For BeSe (wurtzite), the biaxial strain in the (0001) plane is sought at which its strain normal to the plane comes to -0.37 %, within 0.07 %, by means of GFN1-xTB calculations performed with tblite. Calculations are available only at -3, -1.5, +1.5 and +3 %, so the answer can be given only in terms of these settings.

The first setting tried is +3 %, which gives -0.67 %. The present value is too low. Given that a crystal that is stretched in a plane usually gets thinner across it, the appropriate step is towards +1.5 %, and the run at that setting returned -0.35 %.

The result is thus within the tolerance, which concludes the search after two runs. By interpolation between the runs, a value of exactly -0.37 % corresponds to a setting of about +1.59 %.